Using UPET with PET-OMAD-S, we change the pressure for TlBiS2 (R-3m) until its maximum zone-centre phonon frequency without LO shift lies within 1 cm⁻¹ of 243 cm⁻¹. You can run the calculation at 0, 2, 4 and 6 GPa, but at no other setting.

The run at 0 GPa comes first and returns 233 cm⁻¹. Since the first run, at an extreme setting, came out too low, the search can only move in one direction. 2 GPa is next and yields 243 cm⁻¹. The result is close enough to 243 cm⁻¹, and the search ends here.